# Finding the right biaxial strain in the (001) plane for a chosen band gap in SiO2 (rutile)

At which biaxial strain in the (001) plane does the band gap of SiO2 (rutile) reach 5.685 eV, within 0.040 eV? Calculations with PW91 in SIESTA can answer this. The crystal structures were relaxed beforehand with a different method, PBEsol. Runs were possible at a fixed set of settings only. These were -2, -1, 0, +1 and +2 %.

A first calculation at +2 % gives 4.977 eV. A value that is too low at an end of the range leaves just one direction to go. So the search moves to 0 %. This run gives 5.306 eV. A straight line through the last two runs hits the target at about -2.3 %. The nearest available setting is -2 %. It gives 5.678 eV. That meets the target of 5.685 eV, so the search is over.